In this part I wanted to find out which of 10 crystals of space group I-4m2 has a lattice parameter c of 17.415 Å, within 0.200 Å. I calculated the lattice parameter c for one candidate at a time with PBEsol+D3 in GPAW. The table below lists the mean atomic mass of each candidate, which was already known.

```
candidate,mean atomic mass (u)
Mg3Te2Se,67.85
Cd3Te2Se,111.90
Ga3As2P,65.00
GaB2PN2,25.06
AlIn2As3,80.23
AlGa2As3,65.20
AlIn2Sb2P,88.52
AlIn2Sb2As,95.84
Si3GeC2,30.15
GaIn2P3,65.38
```

Among crystals of space group I-4m2, a higher mean atomic mass mostly goes with a larger lattice parameter c, according to earlier results. This helped me decide which candidate to try.

I started with AlIn2Sb2P, which gave 18.406 Å. The value was too high. I therefore picked Mg3Te2Se, with a lower mean atomic mass of 67.85 u, and got 18.395 Å. Since the result was above the target, I moved to a lower mean atomic mass and tried Ga3As2P (65.00 u), which gave 16.732 Å. The value was too low. I therefore picked GaIn2P3, with a higher mean atomic mass of 65.38 u, and got 17.171 Å. In the end, the search gave no crystal in the range I needed. My results and the search rule placed the wanted mean atomic mass between 65.38 u and 67.85 u, and none of the candidates still open to me has a value there. The nearest result I obtained belongs to GaIn2P3, with 17.171 Å.